Sequential PBE+D3(BJ) calculations in VASP 6.6.1 are used to identify, among 13 sheets that contain selenium, a crystal with an electron affinity of 4.706 eV within 0.040 eV. The band gap of the candidates, known from previous calculations, is listed below.

```json
[
  {"candidate": "BiSbTeSe2", "form": "turned 180°, Se over Se", "band gap (eV)": 0.744},
  {"candidate": "Sb2TeSe2", "form": "3 layers", "band gap (eV)": 0.334},
  {"candidate": "HgSnSe2", "form": "3 layers", "band gap (eV)": 0.617},
  {"candidate": "ZrSe3", "form": "single layer", "band gap (eV)": 0.259},
  {"candidate": "PtSe2", "form": "parallel, Se over Se", "band gap (eV)": 0.830},
  {"candidate": "HfSeS", "form": "turned 180°, S over S", "band gap (eV)": 0.649},
  {"candidate": "GeSe2", "form": "single layer", "band gap (eV)": 0.000},
  {"candidate": "SnSe2", "form": "parallel, Se over Se", "band gap (eV)": 0.692},
  {"candidate": "GeSnSe2S2", "form": "3 layers", "band gap (eV)": 0.189},
  {"candidate": "W2MoSe2S4", "form": "single layer", "band gap (eV)": 1.747},
  {"candidate": "Hf2TiSe6", "form": "single layer", "band gap (eV)": 0.000},
  {"candidate": "InSe", "form": "turned 180°, Se over In", "band gap (eV)": 1.062},
  {"candidate": "Ta2Se5", "form": "single layer", "band gap (eV)": 0.775}
]
```

For sheets that contain selenium, a smaller electron affinity is mostly found together with a larger band gap, according to earlier results. Candidates are chosen accordingly.

Initial candidate: SnSe2, with 5.233 eV.

This is above the target, so the next candidate has a larger band gap: InSe, with a band gap of 1.062 eV. It gives 4.597 eV.

The last two points, taken as linear, give a band gap of about 0.999 eV for the target. The nearest remaining candidate, PtSe2 with 0.830 eV, gives 4.468 eV.

The rule of thumb fails for PtSe2, showing that band gap is an incomplete guide. Further candidates are evaluated. To raise the result, the search moves to a smaller band gap: BiSbTeSe2, with 0.744 eV, gives 4.682 eV.

With this result, the crystal matching the target of 4.706 eV is found.